# Matching a target substitution energy within a set of silicon-doped crystals

In this exercise, we search 15 silicon-doped crystals for one with a substitution energy of 2.243 eV, to within 0.200 eV. Each candidate is calculated separately with PBE in Quantum ESPRESSO.

From earlier calculations we already know the change in volume per atom of every candidate. Here they are:

```
candidate,crystal structure,defect,change in volume (%)
Ca2HN,P-3m1,"Si-doped, cell of 36 atoms",6.1
GaB2P3,I-4m2,"Si-doped, cell of 30 atoms",0.1
AlInP2,R3m,"Si-doped, cell of 28 atoms",-2.6
Ti3AlC2,P6_3/mmc,"Si-doped, cell of 48 atoms",2.3
LaGaO3,R-3c,"Si-doped, cell of 30 atoms",0.0
GaIn2As2P,P3m1,"Si-doped, cell of 24 atoms",-1.7
Y2Pt2BiSb,R3m,"Si-doped, cell of 24 atoms",-1.1
Zr2SnC,P6_3/mmc,"Si-doped, cell of 32 atoms",2.7
KCu4As2,R-3m,"Si-doped, cell of 28 atoms",-0.2
Cu3SbSe4,I-42m,"Si-doped, cell of 32 atoms",-2.5
Al2Pt,antifluorite,"Si-doped, cell of 24 atoms",-0.7
C,diamond,"Si-doped, cell of 54 atoms",3.0
TiPdGe,P-62m,"Si-doped, cell of 27 atoms",-0.5
NbP,Imm2,"Si-doped, −3% biaxial strain in the (100) plane, cell of 36 atoms",0.3
AlGaIn2N4,I-4,"Si-doped, cell of 32 atoms",-0.8
```

Earlier results for silicon-doped crystals show that those with a larger change in volume per atom mostly have a higher substitution energy. We use this to guide the choice.

For Si-doped Cu3SbSe4, our first candidate, the calculation gives -0.789 eV. Since we are below the target, we move to a larger change in volume per atom and try Si-doped Zr2SnC, with a change in volume per atom of 2.7 %. This gives 2.122 eV. We have found it: Si-doped Zr2SnC, with 2.122 eV, after two runs.